One candidate at a time, the bulk modulus of 10 crystals of space group Pm-3m is calculated with PET-OMAD-S in UPET until one lies within 10.00 GPa of 165.55 GPa. Listed below is the mean nearest-neighbour distance of every candidate, as obtained in earlier calculations.

| candidate | mean nearest-neighbour distance (Å) |
|---|---|
| Rb4ClF3 | 2.9787 |
| Ga3AlAs4 | 2.6456 |
| K4I3Cl | 3.4287 |
| Ti4C3N | 2.1338 |
| HfV3N4 | 2.1036 |
| Ca4TeSe3 | 2.9929 |
| ScIn3N4 | 2.3064 |
| KNa3H4 | 2.5291 |
| TiTa3C4 | 2.2033 |
| LaRh3B | 2.2943 |

Earlier results for crystals of space group Pm-3m show that those with a larger mean nearest-neighbour distance mostly have a lower bulk modulus, and this guides the choice. First in line is HfV3N4, whose bulk modulus is 328.16 GPa. The value lies above the target, so the search turns to a larger mean nearest-neighbour distance and takes Ga3AlAs4, at 2.6456 Å. This gives 75.60 GPa. Drawing a straight line through the two latest results gives a mean nearest-neighbour distance of about 2.4526 Å. Among the remaining crystals, KNa3H4 (2.5291 Å) is nearest, with a result of 18.64 GPa. The result for KNa3H4 moved away from the target, against the rule of thumb, so the mean nearest-neighbour distance is not all that counts. The search continues. With the result too low, Ti4C3N is chosen for its smaller mean nearest-neighbour distance of 2.1338 Å. It yields 262.43 GPa. A straight line through the last two results puts the target at a mean nearest-neighbour distance of about 2.2909 Å. Of those left, LaRh3B comes nearest (2.2943 Å), and it gives 162.46 GPa. That value lies close enough to 165.55 GPa, and this crystal ends the search after five runs.